CdPbS2 (P3m1): finding the pressure that gives the wanted band gap

At what pressure does the band gap of CdPbS2 (P3m1) reach 1.23 eV, within 0.01 eV? We answer this with PBE calculations in VASP. Pick from 0, 0.5, 1, 1.5 and 2 GPa. Those are the only settings we can run.

At 2 GPa, the first run gives 1.16 eV.

Since the first setting was at the end of the list and gave a value that is too low, the remaining settings all lie on one side. We take 1.5 GPa. The result is 1.18 eV.

Good direction, but we need more. At 1 GPa the result is 1.21 eV.

From the last two runs, a linear estimate puts the target at about 0.67 GPa. We take 0.5 GPa, the closest available. It gives 1.23 eV.

This is close enough to the target of 1.23 eV, and we stop after four runs.